The task is to find the biaxial strain in its plane at which SnSeS (single layer) has a band gap of 0.79 eV, within 0.01 eV, using PBEsol calculations in FLEUR. Runs are possible at -1.6, -0.8, 0, +0.8 and +1.6 %, and at no other settings.

Starting at 0 %, the calculation gives 0.91 eV. That is too high, and one run does not show which way to go, so a second run is made at +0.8 %. It gives 0.96 eV. A linear estimate puts the target at about −1.92 %. With −1.6 % as the closest available setting, the calculation returns 0.79 eV. Close enough: the search is complete.